For NbSiC2 (P6_3mc), we search for the pressure that brings the mean nearest-neighbour distance to 1.9044 Å. A result within 0.0020 Å counts as a match. The method is PET-OMAD-S, and the program is UPET 0.3.1. The runs are limited to 0, 4, 8, 12 and 16 GPa.

The first run is at 0 GPa. It gives 1.9524 Å.
The result was too high, so the setting had to change. From physics, pressure usually brings the atoms closer together. This points to 4 GPa, which gave 1.9388 Å.
We moved in the right direction but did not reach the target. So we continue to 8 GPa. The result is 1.9265 Å.
A linear estimate from the last two runs gives about 15.2 GPa. The closest setting we have is 16 GPa. The run there gives 1.9048 Å.
This is within the tolerance of the target, so the search ends.

The next table shows every run in the order it was done.

\begin{tabular}{lr}
\hline
pressure (GPa) & mean nearest-neighbour distance (Å) \\
\hline
0 & 1.9524 \\
4 & 1.9388 \\
8 & 1.9265 \\
16 & 1.9048 \\
\hline
\end{tabular}